# Search among crystals of four elements for a specified Young's modulus

From a set of 10 crystals of four elements, a crystal with a Young's modulus of 97.92 GPa (tolerance 10.00 GPa) is sought. The calculations are carried out with PET-OMat-S+D3(BJ) in UPET 0.3.1, for one candidate at a time.

For each candidate, the mean nearest-neighbour distance is available from earlier work and appears in the table below.

```json
[
  {"candidate": "Cs3La3Si2Cl4", "structure": "Cc", "mean nearest-neighbour distance (Å)": 3.04},
  {"candidate": "YSc2AlN4", "structure": "P4/mmm", "mean nearest-neighbour distance (Å)": 2.09},
  {"candidate": "Sc4Al2GaN7", "structure": "R3m", "mean nearest-neighbour distance (Å)": 2.14},
  {"candidate": "Mg2SiSnN4", "structure": "I-4", "mean nearest-neighbour distance (Å)": 1.88},
  {"candidate": "GaB3PN3", "structure": "Pmm2", "mean nearest-neighbour distance (Å)": 1.55},
  {"candidate": "BiSbSe2I2", "structure": "P2_1/m", "mean nearest-neighbour distance (Å)": 2.87},
  {"candidate": "Al5Ga3Sb2As6", "structure": "Cm", "mean nearest-neighbour distance (Å)": 2.48},
  {"candidate": "LiGeBSe4", "structure": "I-4", "mean nearest-neighbour distance (Å)": 2.18},
  {"candidate": "ZnHg4Se3S2", "structure": "Imm2", "mean nearest-neighbour distance (Å)": 2.51},
  {"candidate": "TiSn2Se3S3", "structure": "P3m1", "mean nearest-neighbour distance (Å)": 2.58}
]
```

Among crystals of four elements, earlier results indicate that a larger mean nearest-neighbour distance mostly goes with a lower Young's modulus. The choice of candidates follows this trend.

BiSbSe2I2 is taken as the starting candidate, and its Young's modulus is found to be 23.24 GPa.

Too low. The search turns to TiSn2Se3S3, whose mean nearest-neighbour distance of 2.58 Å is smaller, and finds 52.79 GPa.

From the last two results, a linear estimate suggests a mean nearest-neighbour distance of about 2.14 Å. The nearest candidate still available is Sc4Al2GaN7, with a mean nearest-neighbour distance of 2.14 Å. It returns 332.75 GPa.

A straight line through the last two results puts the target at a mean nearest-neighbour distance of about 2.51 Å. Among the remaining candidates, ZnHg4Se3S2 comes nearest, with 2.51 Å, and it gives 41.47 GPa.

The straight line defined by the last two results meets the target at a mean nearest-neighbour distance of approximately 2.44 Å. The next calculation is therefore for Al5Ga3Sb2As6, whose mean nearest-neighbour distance of 2.48 Å is the closest available, and it gives 92.70 GPa.

With this result inside the tolerance, the crystal sought has been found after five runs.